Screening crystals that contain barium for a target elastic constant C11

Search among 14 crystals that contain barium for an elastic constant C11 of 275 GPa (tolerance 10 GPa). Each candidate run separately, MACE-MPA-0 in MACE.

From earlier calculations, formation energy is already available for each candidate:

```json
[
  {"candidate": "Ba3PN (Pm-3m)", "formation energy (eV/atom)": -0.5901},
  {"candidate": "BaLi4N2 (I4_1/amd)", "formation energy (eV/atom)": -0.4034},
  {"candidate": "BaSrHf2O6 (Fm-3m)", "formation energy (eV/atom)": -3.5218},
  {"candidate": "BaSrHfTiO6 (P4_2/mmc)", "formation energy (eV/atom)": -3.3758},
  {"candidate": "BaBe3O4 (P-62c)", "formation energy (eV/atom)": -2.8283},
  {"candidate": "Ba2RuBiO6 (Fm-3m)", "formation energy (eV/atom)": -1.9470},
  {"candidate": "Ba2CaTa3O9 (P4/mmm)", "formation energy (eV/atom)": -2.9694},
  {"candidate": "BaSrGe2O6 (P4/mmm)", "formation energy (eV/atom)": -2.2741},
  {"candidate": "Ba2ZrHfO6 (Fm-3m)", "formation energy (eV/atom)": -3.4538},
  {"candidate": "BaMgGa (P4/nmm)", "formation energy (eV/atom)": -0.3178},
  {"candidate": "BaNbAsO6 (P312)", "formation energy (eV/atom)": -2.3793},
  {"candidate": "BaCa3O (Pm-3m)", "formation energy (eV/atom)": -0.8511},
  {"candidate": "BaNbO3 (cubic perovskite)", "formation energy (eV/atom)": -2.9136},
  {"candidate": "Ba2ZrSnO6 (Fm-3m)", "formation energy (eV/atom)": -2.8814}
]
```

Previous results for crystals that contain barium: higher formation energy, mostly lower elastic constant C11. Used to order the candidates.

Ba2CaTa3O9 first. Result 318 GPa.

Above target, so higher formation energy next: BaNbAsO6, formation energy −2.3793 eV/atom, gives 190 GPa.

A line through the last two points gives formation energy near −2.7712 eV/atom. BaBe3O4, at −2.8283 eV/atom, is nearest. Result 252 GPa.

From the last two results, linearly, target at formation energy ≈ −2.9949 eV/atom. BaNbO3 comes closest with −2.9136 eV/atom and gives 287 GPa.

Too high, so the search moves to a higher formation energy. Ba2ZrSnO6, with −2.8814 eV/atom, gives 260 GPa.

After five runs, the search ends here. Judging by the results to date and the rule used to choose candidates, the formation energy of the wanted crystal should lie between −2.9136 eV/atom and −2.8814 eV/atom, but no remaining candidate has a formation energy in that interval. The nearest was BaNbO3, with 287 GPa.